Goal: among 8 crystals of space group Fm-3m, one with a lattice parameter a of 10.59 Å, within 0.06 Å. Candidates run one by one with vdW-DF in SIESTA 5.4.2.

Mean atomic mass, already known, for each candidate:

```
candidate	mean atomic mass (u)
YMg3	40.46
Cs2PtF6	63.88
Cs2PdF6	54.03
Rb2PdBr6	84.09
Sr2ZrTiO6	41.03
SrMg3	40.13
CaMg3	28.25
Cs2NiF6	48.72
```

Earlier results for crystals of space group Fm-3m show that those with a higher mean atomic mass mostly have a larger lattice parameter a. This guides the choice. Run 1 is SrMg3, with lattice parameter a at 7.74 Å. That is too low, so the next candidate has a higher mean atomic mass: Rb2PdBr6, with 84.09 u. It gives 10.59 Å. It is within tolerance, so this is the crystal sought.